## Which biaxial strain in the (0001) plane gives WSiC2 (P6_3mc) the wanted density

Finding the biaxial strain in the (0001) plane at which the density of WSiC2 (P6_3mc) is 8.73 g/cm³, within 0.02 g/cm³, took several PBEsol calculations in GPAW, which I describe below. I should add that I can only run the calculations at -3, -2, -1 and 0 % and at nothing in between.

To begin with I tried 0 %, which gave 8.48 g/cm³. Since the value was too low and stretching a crystal usually lowers its density, the sensible next step was -2 %. It gave 8.74 g/cm³. Since this lies within the tolerance, the search was complete after two runs. Exactly 8.73 g/cm³ would lie at about -1.92 %, going by an interpolation between the runs.